Which of 12 crystals that contain phosphorus has a transverse speed of sound of 4.30 km/s, within 0.09 km/s? To answer this, I calculated the transverse speed of sound of one candidate after another with r2SCAN in VASP.

The following table lists the mean atomic mass of each candidate, which was known before the search.

```
candidate	structure	mean atomic mass (u)
NbP	WC type	61.94
Mg2Ge2SbAs2P	C2	62.06
InBPN	P3m1	42.65
In4GeP2Te	I-42m	90.18
In4Sb3P	P-43m	106.94
ScNiP	half-Heusler	44.87
Mo3P2C	R32	60.30
TaP	WC type	105.96
AlBP2	R3m	24.93
GaP	P4_2/mnm	50.35
TiPN3	Amm2	24.17
Y3GaP4	Pm-3m	57.54
```

Earlier results for crystals that contain phosphorus show that those with a higher mean atomic mass mostly have a lower transverse speed of sound. I used this to guide the choice of the next candidate. The transverse speed of sound of Mg2Ge2SbAs2P, the first candidate, is 2.62 km/s. To raise the result, I turned to TiPN3, which has a lower mean atomic mass of 24.17 u. Its result is 4.48 km/s. A straight line through the last two results puts the target at a mean atomic mass of about 27.84 u. Of the remaining candidates, AlBP2 comes nearest (24.93 u), and it gives 5.51 km/s. Against the rule of thumb, AlBP2 moved the result away from the target. The mean atomic mass evidently does not determine the outcome alone, and the search continued. Since the result exceeds the target, the next candidate has a higher mean atomic mass. I took Mo3P2C (60.30 u) and obtained 4.35 km/s. The search therefore ends here, with this crystal as the one sought.